This section looks among 9 crystals that contain mercury for one whose elastic constant C13 lies within 1 GPa of 35 GPa. Each candidate was calculated in turn with PBE in VASP.

Earlier calculations provide the following values of the volume per atom for the candidates.

\begin{tabular}{lrr}
\hline
candidate & structure & volume per atom (Å³) \\
\hline
CdHg2S3 & P3m1 & 26.72 \\
Zn3HgS4 & P3m1 & 21.76 \\
ZnHgSiSe4 & I-4 & 26.98 \\
MgZn2HgS4 & P3m1 & 22.50 \\
ZnHgTeS & P-4m2 & 28.01 \\
Ga2HgTe4 & I-4 & 33.69 \\
Zn2HgTe2S & P3m1 & 28.57 \\
HgTe & P3\_121 & 33.75 \\
Zn2HgTe2Se & I-4m2 & 29.68 \\
\hline
\end{tabular}

Among crystals that contain mercury, a larger volume per atom has mostly gone with a lower elastic constant C13 in earlier results. This guided the choice of candidates.

A first calculation for ZnHgTeS gave 39 GPa.

With the result too high, a larger volume per atom was called for, and Zn2HgTe2Se (29.68 Å³) came next, giving 35 GPa.

With this result inside the tolerance, this crystal is the one sought, found after two runs.